# Worked example: which of the crystals that contain zinc has the wanted band gap

Our target is a band gap of 2.028 eV, with a tolerance of 0.080 eV. The candidates are 15 crystals that contain zinc. We compute their band gaps one by one with LDA in Elk. The crystal structures were relaxed beforehand with PBEsol.

For all candidates, the mean atomic mass is known in advance. The values are as follows.

```
candidate           mean atomic mass (u)
Hf2ZnPd (P4/mmm)                   132.2
Zn2CdHgSe4 (P3m1)                   95.0
ZnTe (zinc blende)                  96.5
ZnTlPt2 (P4/mmm)                   165.0
SrZn2Sb2 (P-3m1)                    92.4
MgZn3S4 (P3m1)                      43.6
ZnCd3Te2S2 (Cmm2)                   90.2
ZnSiN2 (R3m)                        30.4
Zn4Te3Se (P-43m)                    90.4
SrZn3Cu2 (P6/mmm)                   68.5
HfZnAu2 (Heusler)                  159.5
CdZnS2 (P3m1)                       60.5
ZnCdO2 (R3m)                        52.4
ZnCdTe2 (P-4m2)                    108.2
ZnS (wurtzite)                      48.7
```

Earlier results for crystals that contain zinc show a trend. Those with a higher mean atomic mass mostly have a smaller band gap. We use this to guide the choice.

A first calculation for ZnCdO2 yields a band gap of 0.000 eV. The last result lies below the target. We pick MgZn3S4, since its mean atomic mass of 43.6 u is lower. Its result is 2.145 eV. A linear estimate from the last two results suggests a mean atomic mass of about 44.1 u. Among those left, ZnS is nearest, at 48.7 u. Its result is 2.045 eV. That is close enough to 2.028 eV. This crystal is our answer.